A target volume per atom of 12.644 Å³ for Al2NiCu (P4/mmm), within 0.020 Å³, is approached by varying the biaxial strain in the (001) plane, with each run computed using PET-OMAD-S in UPET. The accessible settings were limited to 0, +1.5, +3 and +4.5 %, and no intermediate values were considered.

A value of 12.263 Å³ results from the initial calculation at 0 %. The value obtained so far was too low. Since stretching a crystal usually gives it more volume, the search was moved to +1.5 %, where 12.355 Å³ was obtained. Proceeding further in the same direction, a calculation at +3 % is performed and gives 12.486 Å³. From a straight line through the two most recent results, the target is expected at about +4.8 %. At +4.5 %, the nearest available setting, 12.651 Å³ is obtained. With this value, the target of 12.644 Å³ is reached within the tolerance after four runs, and the search was stopped.